At which thickness of a film with (110) faces does the mean nearest-neighbour distance of ScAlN2 (P4/mmm) come to 2.0921 Å? The tolerance is 0.0020 Å. To answer this, I ran PET-OMAD-S calculations in UPET. Results can be computed for 6.4, 10.7, 15 and 19.3 Å, but not for any other setting.

A first run is made at 10.7 Å. It gives 2.0772 Å. The first result is too low. It is not yet clear which way to go. To find out, a run at 6.4 Å follows. It gives 2.0621 Å.

The value moved away from the target. I therefore switched to the other side, to 19.3 Å. The result is 2.1025 Å. The runs at 10.7 Å and 19.3 Å enclose the target. The setting 15 Å lies between them. There the result is 2.0929 Å. The target of 2.0921 Å is met within the tolerance. The search took four runs.